**Exercise: searching films with (11-20) faces that contain fluorine for a wanted minimum direct gap**

The task is to find, among 11 films with (11-20) faces that contain fluorine, a crystal whose minimum direct gap is 5.63 eV. A deviation of 0.20 eV is allowed. The calculations use PBE in GPAW, one crystal after another.

We already know the mean nearest-neighbour distance of every candidate from earlier calculations. The values are as follows.

\begin{tabular}{lrrr}
\hline
candidate & crystal structure & film & mean nearest-neighbour distance (Å) \\
\hline
CsNaF2(11-20) & R-3m & 5.7 Å & 2.466 \\
BaSrF4(11-20) & R-3m & 4.3 Å & 2.452 \\
YAgF4(11-20) & R-3m & 4.0 Å & 2.203 \\
Rb2SnF6(11-20) & P-3m1 & 9.3 Å & 2.184 \\
BaGeF6(11-20) & R-3m & 11.2 Å & 1.958 \\
BaSnF6(11-20) & R-3 & 7.6 Å & 2.087 \\
Sr2ClF3(11-20) & R3m & 8.3 Å & 2.458 \\
Cs2IF(11-20) & R-3m & 4.8 Å & 3.061 \\
Pb2PF(11-20) & R-3m & 8.3 Å & 2.512 \\
Sr4BrN2F(11-20) & – & 8 Å, Br at the surface & 2.500 \\
PbClF(11-20) & P6\_3/mmc & 8.5 Å & 2.511 \\
\hline
\end{tabular}

Among films with (11-20) faces that contain fluorine, a larger mean nearest-neighbour distance mostly goes with a smaller minimum direct gap. This is known from earlier results, and it guides our choice.

First we calculate Sr4BrN2F(11-20). This gives 0.75 eV. The result lies below the target. So we turn to BaGeF6(11-20), which has a smaller mean nearest-neighbour distance of 1.958 Å. Its value is 5.52 eV. The search ends here, since this crystal is the one we looked for.